We have 12 crystals of three elements and want the one whose elastic constant C12 is 57.3 GPa, give or take 6.0 GPa. Using PBEsol in the unnamed plane-wave code, we compute the elastic constant C12 candidate by candidate. The table lists the volume per atom of each candidate, as known from earlier calculations.

| candidate | structure | volume per atom (Å³) |
|---|---|---|
| Ti2AsC | R-3m | 13.1 |
| Li6ZnAg | R-3m | 16.1 |
| BaNbSb2 | I4/mmm | 28.9 |
| ZrCo6Si6 | P6/mmm | 11.7 |
| MgGa2Te4 | I-4 | 31.4 |
| In4CuPd | P4/mmm | 20.9 |
| Al5InP6 | P3m1 | 21.2 |
| Cs2SeBr6 | Fm-3m | 33.8 |
| Nb5C2N3 | P-6m2 | 10.9 |
| Mg4Bi2O | I4/mmm | 20.2 |
| Au2PdPt | P-6m2 | 15.9 |
| Al6SbAs5 | P3m1 | 23.8 |

The choice is guided by earlier results for crystals of three elements, in which those with a larger volume per atom mostly have a lower elastic constant C12.

1. Starting with Ti2AsC, we get 176.0 GPa.
2. The value is too high. Going to a larger volume per atom, the next candidate is Al6SbAs5 at 23.8 Å³, giving 43.0 GPa.
3. The last two results, joined by a straight line, suggest a volume per atom of about 22.6 Å³. Nearest among the rest is Al5InP6 with 21.2 Å³, and it comes out at 58.6 GPa.

That is within the tolerance, so the search is over.